We calculate the density of 12 crystals of space group Pmn2_1 one after the other with PBE+D3(BJ) in GPAW 26.7.0, until a value lies within 0.20 g/cm³ of 5.87 g/cm³. The following table gives the known mean atomic mass of every candidate.

```
candidate,mean atomic mass (u)
WSe2,113.9
In2PBr,85.1
Mo2SeS3,61.2
WMoS4,68.0
NbBiTe3Se,127.3
AlAuSe2,95.5
WMoSe4,99.3
AlGaS3,38.6
HgCdSe2,117.7
WMoTe4,131.7
BiSbS2Br2,92.4
SnSeS,76.6
```

Earlier results show a trend for crystals of space group Pmn2_1. Those whose mean atomic mass is higher mostly have a higher density, and this guides the selection.

We start with NbBiTe3Se: 7.32 g/cm³.

Since the value is above the target, the next candidate has a lower mean atomic mass: WMoSe4 at 99.3 u, giving 8.17 g/cm³.

The result for WMoSe4 departs from the expected trend, which shows that the mean atomic mass is only a rough guide. The search proceeds. To bring the value down, Mo2SeS3 is chosen for its lower mean atomic mass of 61.2 u. It yields 5.68 g/cm³.

This crystal meets the target of 5.87 g/cm³, and the search stops here.